At which strain along [010] under uniaxial stress does the density of states near the Fermi level of LaZnSn (Ima2) reach 0.572 states/eV per atom, within 0.001 states/eV per atom? We answer this with PBEsol calculations in VASP 6.6.1. Calculations can be done at -1.6, -0.8, 0, +0.8 and +1.6 % only.

At +0.8 %, the first run gives 0.576 states/eV per atom. Too high. A second run at +1.6 % is needed to see the trend. It gives 0.569 states/eV per atom. The target of 0.572 states/eV per atom lies between the results for +0.8 % and +1.6 %, which are neighbouring settings. Neither result is within the tolerance. The closest is +1.6 %, with 0.569 states/eV per atom. A straight line between the two results reaches the target at about +1.26 %.